Here the question is which crystal among 11 crystals that contain silicon reaches a transverse speed of sound of 3.0 km/s, within 0.1 km/s. We calculate the transverse speed of sound candidate by candidate with PBEsol in the unnamed code.

The following table shows the mean nearest-neighbour distance for each candidate, as obtained in earlier calculations.

| candidate | mean nearest-neighbour distance (Å) |
|---|---|
| MgSiAs2 (I-42d) | 2.42 |
| ZrVSiC (P4/mmm) | 2.34 |
| W2SiGe (P-6m2) | 2.52 |
| TiNbSi4 (Amm2) | 2.50 |
| HfWSi (I4mm) | 2.69 |
| ZrMoSi2 (R-3m) | 2.53 |
| HfMo2SiC4 (P3m1) | 2.00 |
| Si2SnN4 (Pm) | 1.80 |
| Mo3Si (Pm-3n) | 2.50 |
| Ti2IrSi2 (P4/mbm) | 2.45 |
| Si3CN4 (Pm) | 1.63 |

The choice of candidates is guided by earlier results for crystals that contain silicon, in which a larger mean nearest-neighbour distance mostly comes with a lower transverse speed of sound.

As a first candidate we take ZrMoSi2, which gives 2.7 km/s. The result lies below the target. Following the rule of thumb, we pick a crystal whose mean nearest-neighbour distance is smaller, namely Ti2IrSi2 (2.45 Å), and obtain 4.0 km/s. Since we are above the target, the next candidate should have a larger mean nearest-neighbour distance. We choose W2SiGe, whose mean nearest-neighbour distance is 2.52 Å, and get 3.0 km/s. With this result the search is over, because this crystal is the one being sought.